A search over the biaxial strain in the (001) plane for a wanted minimum direct gap of TiO2 (Fd-3m)

We look for the biaxial strain in the (001) plane that brings the minimum direct gap of TiO2 (Fd-3m) to 4.99 eV within 0.01 eV, calculating with HSE06 in VASP 6.6.1. The structures used here had been relaxed beforehand with a different method, LDA. The possible settings for a run are limited to 0, +0.75, +1.5 and +2.25 %, so the answer has to be found among these values.

At 0 %, the starting point, the calculation gives 5.03 eV. The value obtained at the extreme setting used first is too high. This leaves only the settings on one side to be examined, beginning with +0.75 %, for which the calculation gives 4.99 eV. The deviation from the target is now within the tolerance. The search therefore ends after two runs.